This section searches 8 crystals of three elements for one whose degree of spin polarisation near the Fermi level equals 71.17 %, allowing a deviation of 1.00 %. Each candidate is calculated separately in VASP with N12. The crystal structures used in these calculations had previously been relaxed with PBEsol.

Each candidate is listed below together with its mean atomic mass, which is already known.

```
candidate  structure  mean atomic mass (u)
MnGaNi2       I4/mmm                 60.51
CoNi3Ag4         R3m                 83.31
Mn2PdPt         Pmmm                102.84
Co2PdPt         Pmmm                104.84
Ni3Ag4Rh         R3m                 88.81
Fe2PdPt         Pmmm                103.30
Ni3Ag4Mo         R3m                 87.94
Ni3Ag4Ir         R3m                 99.97
```

For crystals of three elements, previous results suggest that the mean atomic mass and the degree of spin polarisation near the Fermi level tend to rise together: those with a higher mean atomic mass mostly have a higher degree of spin polarisation near the Fermi level. This serves as a guide in the present search. As the first candidate, MnGaNi2 is calculated, yielding a degree of spin polarisation near the Fermi level of 20.38 %. The result is below the target, which points to a crystal with a higher mean atomic mass. For Co2PdPt, with a mean atomic mass of 104.84 u, the value obtained is 71.26 %. The deviation from the target lies within the tolerance. This crystal is accordingly the one sought, found after two runs.